Using PBE+D3(BJ) in VASP, we look for the biaxial strain in the (0001) plane that brings the volume per atom of MnAg2SiO4 (P-3m1) to 12.822 Å³, within 0.040 Å³. Keep in mind, though, that runs are possible at 0, +1.5, +3 and +4.5 % and nowhere in between.

Beginning at +4.5 %, the result is 13.669 Å³. What we have so far is too high. Physics helps here: stretching a crystal usually gives it more volume. Following that, the next setting is +1.5 %, and it gives 13.106 Å³. A straight line through the last two runs reaches the target at about 0.0 %. The nearest setting we can use is 0 %, and it gives 12.809 Å³. That result is within the tolerance, and the search ends.

To keep track of everything, the table below collects every run described above, in the order it was made.

```
strain (%)  volume per atom (Å³)
4.5                       13.669
1.5                       13.106
0                         12.809
```